A screen of crystals of two elements for a chosen mean nearest-neighbour distance

Among 14 crystals of two elements, we searched for one with a mean nearest-neighbour distance of 2.127 Å, within 0.050 Å, calculating the mean nearest-neighbour distance with LDA in CP2K for one candidate at a time.

The mean atomic mass, already known for every candidate, is listed in the following table.

```
candidate  structure  mean atomic mass (u)
Si3Sn5            P1                  84.7
MoC2          P6_222                  40.0
Ga2Te5          I4/m                 111.1
La2O3           Pbcn                  65.2
TiP          WC type                  39.4
La5Si3        I4/mcm                  97.4
Si5C7             P1                  18.7
GaTe             R3m                  98.7
Ge2Sn           Imm2                  88.0
SbP3              Pm                  53.7
Ge3Sn5         P-43m                 101.4
Na3Sb       P6_3/mmc                  47.7
InSe          I4/mcm                  96.9
B6P             R-3m                  13.7
```

Candidates were chosen according to earlier findings for crystals of two elements, in which a higher mean atomic mass mostly accompanied a larger mean nearest-neighbour distance. The search started with InSe and obtained 2.787 Å. This result was too high, so a crystal with a lower mean atomic mass was taken next: MoC2, with 40.0 u, gave 2.114 Å. The result met the target of 2.127 Å within the tolerance, and this crystal was taken as the one sought.